One at a time, 8 single layers are examined with WC in FLEUR to find a crystal whose effective hole mass comes to 0.096 mₑ, within 0.010 mₑ. The crystal structures used here had previously been relaxed with PBEsol.

Earlier calculations provide the minimum direct gap of each candidate, as listed below.

| candidate | minimum direct gap (eV) |
|---|---|
| ScSbS3 | 1.62 |
| W3Se2S4 | 1.87 |
| PbTe | 1.05 |
| SrBiS2F | 0.79 |
| HfSe2 | 1.39 |
| ScSbSe3 | 1.39 |
| HfS2 | 1.96 |
| HfO2 | 5.13 |

For single layers, earlier work suggests a general tendency: where the minimum direct gap is larger, the effective hole mass is mostly larger as well. The search makes use of this. The first calculation, for HfO2, yields 1.637 mₑ. The last result lies above the target, which points to a crystal with a smaller minimum direct gap. SrBiS2F, at 0.79 eV, produces 0.101 mₑ. The result identifies this crystal as the one sought, which concludes the search.